The search covers 9 crystals of two elements. Target: a band gap of 0.9 eV, within 0.2 eV. Each candidate is calculated in turn, with HSE06 in the unnamed code.

For every candidate, the mean atomic mass is already known:

| candidate | structure | mean atomic mass (u) |
|---|---|---|
| KBr | P6_3/mmc | 60 |
| GeTe | R3m | 100 |
| AgF | CsCl type | 63 |
| CdAs2 | I4_122 | 87 |
| MgS | wurtzite | 28 |
| SrO | rock salt | 52 |
| AlP | zinc blende | 29 |
| InP | zinc blende | 73 |
| CsH | CsCl type | 67 |

Earlier results for crystals of two elements show a trend. Those with a higher mean atomic mass mostly have a smaller band gap. This guides the choice. The first candidate is MgS. Its band gap comes out at 4.5 eV. The value lies above the target. A candidate with a higher mean atomic mass is needed. InP, at 73 u, gives 1.4 eV. By a linear estimate, the target lies near a mean atomic mass of 80 u. The next candidate is CdAs2 (87 u), the closest left. It gives 0.9 eV. The result matches 0.9 eV. This crystal is the answer.